Calculations with LAK, carried out in VASP for one candidate after another, are used to find which of 13 crystals that contain nitrogen has a band gap of 1.8 eV within 0.1 eV. The structures used here are those obtained from a preceding relaxation with PBEsol.

The following table gives the mean atomic mass, known already, for all candidates.

```
candidate   structure  mean atomic mass (u)
Ge2SnN4            Pm                  45.7
Si3Pb3N8          P-6                  58.4
Sc3InN4        P4/mmm                  38.2
GeSn2N4            Pm                  52.3
BaPd2SbN         P4mm                  97.2
Y2Sc2AlN5        R-3m                  36.5
Sc2AlGa2N5       R-3m                  32.6
TiTaN2         P4/mmm                  64.2
Hf3Ge3N8         R-3m                  61.8
HfTi2NbN4        P2/m                  52.9
Y2Sc2AlN5          Cm                  36.5
Ti2Nb3WN6        P3m1                  53.5
YGaIn2N4         P3m1                  55.5
```

In the search that follows, one guide is the trend seen earlier for crystals that contain nitrogen: where the mean atomic mass is higher, the band gap is mostly smaller.

For Si3Pb3N8, the first candidate, the calculation gives 0.5 eV. This is too low, so a crystal with a lower mean atomic mass comes next: Y2Sc2AlN5 (R-3m), with 36.5 u. It gives 0.8 eV. Being too low, the value points to a lower mean atomic mass. Accordingly, Sc2AlGa2N5 (32.6 u) is calculated next, giving 1.9 eV. The crystal sought is therefore this one, found within the tolerance of the target after three runs.